Here are 13 crystals that contain aluminium. We want one whose band gap comes to 1.2 eV, within 0.1 eV. Candidates are calculated one after another with revPBE in GPAW. The crystal structures were relaxed beforehand with PBE.

The mean atomic mass of each candidate is known in advance, as the table shows:

```
candidate       structure  mean atomic mass (u)
ScAlInN3             P3m1                    38
GaAlSb2             P-4m2                    85
ZnAl2O4            spinel                    26
Al3GaB2As6             Cm                    52
Al4CoCu            P4/mmm                    38
AlIn3As2P2             Cm                    73
Al2GaIn3Sb4As2         Cm                    92
YAlN2            I4_1/amd                    36
LaAlGe             I4_1md                    80
AlCuO2               R-3m                    31
GaAlSb2               R3m                    85
AlGaAsN              Pmm2                    46
MnAl2Co            P4/mmm                    42
```

Past calculations on crystals that contain aluminium point to a trend. A higher mean atomic mass mostly comes with a smaller band gap. This guides the choice of candidates.

First up is Al4CoCu, with a result of 0.0 eV.

The result falls short. We turn to a crystal with a lower mean atomic mass: ZnAl2O4, at 26 u. Its result is 3.9 eV.

Drawing a straight line through the last two results suggests a mean atomic mass of about 34 u. Next is YAlN2, which comes nearest with 36 u. It returns 1.2 eV.

This crystal matches 1.2 eV closely enough. The search is over.